Calculations with PET-OMat-S in UPET are used to locate the strain along [11-20] under uniaxial stress at which Ta5VC6 (P-3m1) has a volume per atom of 10.81 Å³, within 0.01 Å³. Calculations are available only at -1.5, 0, +1.5 and +3 %.

The search starts at +3 %, where the result is 11.03 Å³.

It is known that stretching a crystal usually gives it more volume. Given a result that is too high, the search continued with 0 %, which gave 10.88 Å³.

A straight line through the last two runs reaches the target at about -1.4 %. The nearest available setting is -1.5 %, which gives 10.81 Å³.

This meets the target 10.81 Å³ within the tolerance, and no further run is needed.